I searched 13 crystals of space group P3m1 for a minimum optical phonon frequency of 55 cm⁻¹, allowing 4 cm⁻¹. The calculations were made with PBEsol in GPAW 26.7.0, one candidate after another. From earlier calculations, the mean nearest-neighbour distance of every candidate is already known. The values are as follows.

```
candidate,mean nearest-neighbour distance (Å)
MgSnN2,2.04
MgSiN2,1.79
ScIn2N3,2.12
CdZnS2,2.37
Al4BiAs3,2.50
SiGe4Sn,2.47
MgGeN2,1.88
BaHfS3,2.65
Ga3AlAs4,2.46
CdSnPbTe3,3.08
Ca2SbCl,2.87
GeC,1.98
VMo2SiC4,1.96
```

The search was guided by a trend seen in earlier results for crystals of space group P3m1, namely that a larger mean nearest-neighbour distance mostly comes with a lower minimum optical phonon frequency.

The first calculation, for SiGe4Sn, gave 45 cm⁻¹.

The result being too low, the next candidate was CdZnS2, which has a smaller mean nearest-neighbour distance (2.37 Å). It gave 53 cm⁻¹.

This is the crystal sought. The search took two runs in total.